The aim is to find the pressure that brings the lattice parameter a of ZnSe (wurtzite) to 4.0090 Å, to within 0.0020 Å. Calculations use Stillinger-Weber in LAMMPS 22 Jul 2025. Only the settings 0, 0.5, 1 and 2 GPa are available for runs.

At 0.5 GPa, the first result is 3.9979 Å. Next comes 0 GPa, chosen because pressure usually shortens the lattice parameters and the value so far is too low. This run gives 4.0085 Å. This lies within the tolerance of the target, so the search ends after two runs.